## Finding the pressure that gives SrRuO3 (cubic perovskite) a target lattice parameter a

The lattice parameter a of SrRuO3 (cubic perovskite) should come to 3.8609 Å, within 0.0030 Å. Runs with PBEsol in Quantum ESPRESSO 7.5 search for the pressure that gives it. Runs are possible only at 0, 2.5, 5 and 7.5 GPa.

Starting at 0 GPa gives 3.9111 Å.

The current result is too high. This points to 5 GPa, because pressure usually shortens the lattice parameters, and the run at 5 GPa gives 3.8763 Å.

A straight line through the two latest runs hits the target at about 7.2 GPa. At 7.5 GPa, the nearest available setting, the result is 3.8604 Å.

With this result inside the tolerance, the search is complete.